Adjusting the biaxial strain in the (100) plane to reach a target mean nearest-neighbour distance in Zr2Hf3N5 (Immm)

The task was to determine the biaxial strain in the (100) plane that brings the mean nearest-neighbour distance of Zr2Hf3N5 (Immm) to 2.2525 Å within 0.0010 Å. I used PET-OMAD-S in UPET for this. Please keep in mind that the runs are restricted to -2, -1, 0, +1 and +2 %.

The starting point was +1 %, where the result was 2.2489 Å. With the result too low, I relied on the fact that stretching a crystal usually moves its atoms apart. That points towards +2 %, which gave 2.2522 Å. As this is within the tolerance, no further runs were needed. The search took two runs in total.